**A screen of crystals of three elements by band gap**

The question addressed here is which of 11 crystals of three elements reaches a band gap of 1.379 eV, allowing a deviation of 0.100 eV. Candidates were calculated singly with mBJ in VASP 6.6.1. Structural relaxation was carried out beforehand with PBE, and the resulting structures were used without further change. The known mean atomic masses of the candidates are as follows.

```
candidate                  mean atomic mass (u)
BiFeO3 (R3c)                                 63
CdSnO3 (R-3)                                 56
SrCuF3 (P2/m)                                42
Hf4SeS7 (R3m)                                85
K3SbS4 (Cmc2_1)                              46
Cd2SeS (P-4m2)                               84
SnSiO4 (P2_1)                                35
BaTiO3 (cubic perovskite)                    47
Si2PbN4 (I-42d)                              46
Al3BN4 (Pm)                                  18
TaNbSe5 (Cm)                                 96
```

Within crystals of three elements, the mean atomic mass and the band gap have mostly moved in opposite directions in earlier results, those with a higher mean atomic mass having a smaller band gap. The next candidate is chosen accordingly.

The value obtained for TaNbSe5, the starting candidate, is 0.675 eV.

The next candidate is Cd2SeS, selected for its lower mean atomic mass of 84 u, since the previous value was too low. Its result is 2.136 eV.

Linear estimate from the last two results: a mean atomic mass of about 90 u. The closest remaining candidate is Hf4SeS7, at 85 u. It gives 1.394 eV.

This is the crystal that was looked for, and the search concludes after three runs.